For SrZrO3 (cubic perovskite), the pressure is to be found at which the density equals 5.284 g/cm³ within 0.009 g/cm³. Runs are made with PBEsol in CP2K. Calculations are available only at the settings 0, 1.5, 3 and 6 GPa.

The initial run is carried out at 6 GPa and gives 5.463 g/cm³. A value that is too high has been obtained up to this point. Given that pressure raises the density, the next run is made at 1.5 GPa. The result is 5.327 g/cm³.

From a straight line through the two latest points, the target is expected at about 0.1 GPa. A run at 0 GPa, the nearest possible setting, gives 5.279 g/cm³. The result agrees with the target, 5.284 g/cm³, to within the tolerance. The search is therefore stopped.